Screening films with (100) faces for a chosen value of ionisation energy

Which of the 15 films with (100) faces has an ionisation energy of 8.55 eV, within 0.20 eV? We calculate the ionisation energy of one candidate after another with PBEsol in VASP 6.6.1. For reference, the table lists the band gap of each candidate, taken from earlier calculations.

| candidate | crystal structure | film | band gap (eV) |
|---|---|---|---|
| TaAlO4(100) | C2/m | 17.4 Å | 3.703 |
| CsCSN(100) | Pnma | 4.0 Å | 4.361 |
| MgCd4Se4S(100) | Imm2 | 8.5 Å | 1.543 |
| ZrSe2(100) | Pca2_1 | 13.3 Å | 0.787 |
| GaInS2(100) | Pmn2_1 | 7.5 Å | 1.389 |
| ZrO2(100) | – | 9 Å, Zr at the surface | 3.023 |
| Ga3AsP2(100) | Imm2 | 3.9 Å | 1.669 |
| Ge5Sn(100) | I-4m2 | 4.1 Å, H-capped | 1.286 |
| Sc2AlN3(100) | C2/m | 9.2 Å | 0.741 |
| TiO2(100) | C2/m | 11.6 Å | 1.715 |
| CsAuO(100) | Cmcm | 11.6 Å | 1.294 |
| Cs2IF(100) | P4/mbm | 17.4 Å | 2.635 |
| Ga2InAs2P(100) | Imm2 | 4.0 Å | 1.413 |
| SiO2(100) | – | 10 Å, O at the surface | 4.566 |
| MgZnHgTe3(100) | Imm2 | 6.7 Å | 1.273 |

Among films with (100) faces, a larger band gap has mostly gone together with a higher ionisation energy in earlier results. This trend, which we apply only within films with (100) faces, guides our choice.

For the first candidate, Ga2InAs2P(100), the calculation gives 5.25 eV. The value is too low. A larger band gap should help, so we take CsCSN(100), whose band gap is 4.361 eV, and obtain 5.88 eV. Since the result is below the target, we turn to a crystal with a larger band gap, namely SiO2(100) (4.566 eV). It gives 8.60 eV. This crystal satisfies the target of 8.55 eV, which ends the search.